Here we search 11 films with (10-10) faces that contain platinum for a work function of 5.0 eV, allowing 0.1 eV. The calculations use PBE in GPAW 26.7.0 and treat one candidate at a time. The table below summarizes the mean nearest-neighbour distance of each candidate, taken from earlier calculations.

```
candidate,crystal structure,film,mean nearest-neighbour distance (Å)
Pt3Pb2Bi(10-10),–,"11 Å, Bi at the surface",2.80
Pt2Ge(10-10),P-62m,11.8 Å,2.50
Pt2Te3S(10-10),–,"14 Å, S at the surface",2.61
CuPt(10-10),R-3m,5.5 Å,2.60
Pt2B(10-10),P6_3/mmc,5.1 Å,2.07
PtRu2(10-10),–,"7 Å, Pt at the surface",2.63
Al6CuPt2(10-10),P-3m1,7.2 Å,2.48
Pt3Pb2Sb(10-10),–,"11 Å, Sb at the surface",2.80
PtPb(10-10),–,"11 Å, Pb at the surface",2.80
Pt2Te3Se(10-10),–,"14 Å, Se at the surface",2.64
Pt3SnPb2(10-10),–,"11 Å, Sn at the surface",2.80
```

To choose among the candidates, we use a trend seen in earlier results for films with (10-10) faces that contain platinum: those with a larger mean nearest-neighbour distance mostly show a smaller work function.

1. The calculation for Pt2B(10-10) comes first and gives 5.6 eV.
2. This is too high, so we turn to a crystal with a larger mean nearest-neighbour distance: Pt2Ge(10-10), whose mean nearest-neighbour distance is 2.50 Å. It gives 5.0 eV.

This is close enough to the target, so we have found the crystal in question.